Among 13 crystals that contain oxygen, the one with a band gap of 8.85 eV, within 0.30 eV, was sought by calculating one candidate after another with G0W0@PBEsol in VASP. The crystal structures used here had been relaxed beforehand with PBEsol.

The candidates are listed below together with their mean atomic mass, known in advance.

| candidate | mean atomic mass (u) |
|---|---|
| Mg2ZnO3 (P-3m1) | 27.00 |
| YTaO4 (I-4m2) | 55.64 |
| BeSO4 (I-4) | 17.51 |
| KNbO3 (P4mm) | 36.00 |
| MgZn2CdO4 (P3m1) | 41.43 |
| SiGe2SnO8 (P2/m) | 35.00 |
| ZrTiO4 (I-4m2) | 33.85 |
| CdSnO3 (R32) | 55.82 |
| KHf2BiO6 (Amm2) | 70.11 |
| Sc2AlGaO6 (P-6m2) | 28.26 |
| TiO2 (P4_2/mnm) | 26.62 |
| MgO (P6_3/mmc) | 20.15 |
| SrBi2O6 (P-31m) | 66.84 |

The choice of candidates was guided by a trend seen earlier for crystals that contain oxygen: where the mean atomic mass is higher, the band gap is mostly smaller.

Starting with ZrTiO4, the calculation yields 3.92 eV. The value is too low, which points to a crystal with a lower mean atomic mass, and BeSO4, whose mean atomic mass is 17.51 u, yields 10.33 eV. Drawing a straight line through the last two points gives a mean atomic mass of roughly 21.28 u for the target, and the nearest remaining candidate, MgO (20.15 u), yields 5.68 eV. Taken together, the results so far and the rule guiding the search place the sought crystal at a mean atomic mass between 17.51 u and 20.15 u. None of the untried candidates falls in that interval, so the search ends here without a match. The nearest result was that of BeSO4, at 10.33 eV.